Which of these 12 films with (10-10) faces reaches an electron affinity of 3.9 eV, within 0.1 eV? Candidates are calculated singly with PBEsol in ABINIT. Below, band gap for each candidate, taken from earlier calculations.

| candidate | crystal structure | film | band gap (eV) |
|---|---|---|---|
| Sr2MgH6(10-10) | – | 9 Å, H at the surface | 1.54 |
| Si(10-10) | P6_3/mmc | 16.6 Å, H-capped | 0.50 |
| Li3P(10-10) | P6_3/mmc | 3.6 Å | 0.88 |
| Al6SeC3S2(10-10) | – | 10 Å, Al at the surface | 1.53 |
| Al5GaSeC3S2(10-10) | – | 10 Å, Ga at the surface | 1.44 |
| TiSiC2(10-10) | P6_3mc | 14.0 Å | 0.52 |
| Li3N(10-10) | P6/mmm | 12.5 Å | 0.92 |
| LiAuF6(10-10) | R-3 | 5.8 Å | 0.69 |
| ScAl5SeC3S2(10-10) | – | 10 Å, Sc at the surface | 1.49 |
| LiAgF2(10-10) | R-3m | 5.1 Å | 1.26 |
| LiBr(10-10) | wurtzite | 10.7 Å | 4.90 |
| GaP(10-10) | wurtzite | 6.6 Å | 1.41 |

Earlier results for films with (10-10) faces show band gap and electron affinity mostly moving in opposite directions: a larger band gap, a smaller electron affinity. The next candidate is chosen accordingly.

First, Li3P(10-10). Its electron affinity comes out as 2.2 eV.

To bring the value up, we choose a smaller band gap. Si(10-10) has 0.50 eV and gives 3.9 eV.

This is the one looked for. It agrees with 3.9 eV within the tolerance.